Which of 9 crystals that contain magnesium has a band gap of 1.6 eV, within 0.1 eV, is determined with G0W0@PBE in ABINIT, the band gap being calculated for one candidate at a time. Relaxation of the structures had been carried out beforehand with PBEsol.

The table below gives the mean atomic mass, which is known beforehand for each candidate.

```
candidate          mean atomic mass (u)
Mg2ZnO3 (P-3m1)                   27.00
MgCl2 (P6_3/mmc)                  31.74
MgZnCdO3 (P3m1)                   41.68
MgS (NiAs type)                   28.18
MgCd2Te2Se (P3m1)                 97.22
MgI2 (P6_3/mmc)                   92.70
MgTe (NiAs type)                  75.95
SrMg2N2 (P4mm)                    32.85
MgSe (NiAs type)                  51.64
```

Among crystals that contain magnesium, a smaller band gap is mostly seen where the mean atomic mass is higher, according to earlier results. This guides the selection.

A band gap of 3.6 eV is obtained for the first candidate, MgSe. Since the target has been exceeded, MgTe is chosen for its higher mean atomic mass of 75.95 u, and it gives 1.6 eV. This crystal is therefore the one sought, and the search is ended.